Goal: among 15 crystals of three elements, one with a minimum direct gap of 7.5 eV, within 0.2 eV. The minimum direct gap is calculated per candidate with r2SCANh in the unnamed plane-wave code. These calculations start from structures relaxed with r2SCAN. Below, the candidates are listed with their known mean atomic mass.

```
candidate  structure  mean atomic mass (u)
LiNbO2      P6_3/mmc                    33
ZnSnSb2        I-42d                   107
Zn2HgTe3          P1                   119
Ga2In3P5        Imm2                    64
SrHfO3          Pnma                    63
GaCuO2          R-3m                    41
Ge3Sn3N8        R-3m                    49
ScGa5N6         P3m1                    40
HfSi4C5          I-4                    35
MgSiO3           R3c                    20
Ga5InAs6        P3m1                    76
Zr3Ge3N8        R-3m                    43
MgTiO3           R3c                    24
YSc4N5          C2/m                    34
ScIn5N6         P3m1                    59
```

Earlier results for crystals of three elements suggest a rule. Those with a higher mean atomic mass mostly show a smaller minimum direct gap, and this steers the choice. Starting with Ga2In3P5, we get 1.8 eV. The result falls short of the target. We pick a crystal with a lower mean atomic mass, MgSiO3 at 20 u, and obtain 7.5 eV. This crystal meets the target of 7.5 eV, and the search stops here.